I looked for the biaxial strain in the (001) plane at which FeNiB2 (Pmn2_1) has a strain normal to the plane of -1.5 %, allowing 0.2 % either way, and used PET-MAD-S 1.6 in UPET 0.3.1 for every run. Runs can be done at -2.4, -1.2, +1.2 and +2.4 % and at no other setting.

My first run was at -2.4 %. It gave 2.0 %.

The value so far is too high. Since a crystal that is stretched in a plane usually gets thinner across it, I moved to -1.2 %, which gave 0.9 %.

A straight line through the last two runs reaches the target at about +1.4 %. The nearest setting available is +1.2 %, and it gave -0.8 %.

The last two runs put the target at about +2.2 % on a straight line. At +2.4 %, the nearest available setting, I got -1.4 %.

Since this lies within the tolerance, no further runs were needed. The search took four runs in total.